# Selection by maximum zone-centre phonon frequency without LO shift among crystals of space group P4/mmm

Among 12 crystals of space group P4/mmm, the one with a maximum zone-centre phonon frequency without LO shift of 259 cm⁻¹, within 10 cm⁻¹, is sought. Candidates are calculated one after another with PET-OMat-S, using UPET. For each candidate, the mean atomic mass is known in advance. The values are:

\begin{tabular}{lr}
\hline
candidate & mean atomic mass (u) \\
\hline
TaVP2 & 73 \\
NbGa2Ni9 & 63 \\
ZrTaSi2 & 82 \\
NiIrSi4 & 61 \\
Mn2ZnCu & 60 \\
TaNbRh6 & 111 \\
TaCo6W & 90 \\
PrVSO2 & 51 \\
GeSnTeS & 88 \\
PtW2Si5 & 88 \\
Sr2MnPtO6 & 52 \\
CoNiSi2 & 43 \\
\hline
\end{tabular}

The choice was guided by a trend found in earlier results for crystals of space group P4/mmm: where the mean atomic mass is higher, the maximum zone-centre phonon frequency without LO shift is mostly lower. PrVSO2 is calculated first and gives 491 cm⁻¹. The value exceeds the target. The next candidate therefore has a higher mean atomic mass: ZrTaSi2, at 82 u, which gives 405 cm⁻¹. Since the result is too high, TaNbRh6 is chosen next for its higher mean atomic mass of 111 u. Its calculated value is 214 cm⁻¹. The value falls short of the target. The next candidate therefore has a lower mean atomic mass: TaCo6W, at 90 u, which gives 255 cm⁻¹. Its value lies within the tolerance, and it is thus the crystal sought.